Which of 11 crystals of two elements has a density of 2.1 g/cm³, within 0.4 g/cm³? The candidates were calculated one at a time with PBEsol+D3(BJ)+ATM in GPAW to answer this. The mean atomic mass, already known for each candidate, is listed in the following table.

| candidate | structure | mean atomic mass (u) |
|---|---|---|
| AlCu | CsCl type | 45.26 |
| BiO | R3m | 112.49 |
| CuI | zinc blende | 95.22 |
| Li2S | antifluorite | 15.31 |
| TaRu | CsCl type | 141.01 |
| AlPt | CsCl type | 111.03 |
| Al2Cu | P4/mmm | 39.17 |
| Ti3Al | P-6m2 | 42.65 |
| Ti3Si | Fm-3m | 42.92 |
| Ti3Sn | Cu3Au type | 65.58 |
| Al2Pt | antifluorite | 83.01 |

For crystals of two elements, previous results indicate that the density is mostly higher when the mean atomic mass is higher, and the search made use of this.

For TaRu, the first candidate, the calculated density is 15.4 g/cm³. The value is too high, which points to a crystal with a lower mean atomic mass, and Li2S, whose mean atomic mass is 15.31 u, yields 1.8 g/cm³. This is the crystal that was sought, and the search ends here.